# SiGe (P-3m1): minimum optical phonon frequency against biaxial strain in the (11-20) plane

Aim: find the biaxial strain in the (11-20) plane at which SiGe (P-3m1) has a minimum optical phonon frequency of 81.4 cm⁻¹ (tolerance 0.6 cm⁻¹). Method: PBE, run in VASP. Calculations are limited to the settings 0, +0.8, +1.6 and +2.4 %.

First run at +0.8 %: 74.3 cm⁻¹. That is below the target. With only one point the direction is unclear, so a second run at +1.6 %, giving 78.7 cm⁻¹.

From a linear estimate the target lies at about +2.09 %. The run at +2.4 %, as near as is available, gives 81.4 cm⁻¹. Inside the tolerance, so search finished. Total: three runs.

The table below gives every run, in the order carried out.

| strain (%) | min. optical phonon at Γ (cm⁻¹) |
|---|---|
| 0.8 | 74.3 |
| 1.6 | 78.7 |
| 2.4 | 81.4 |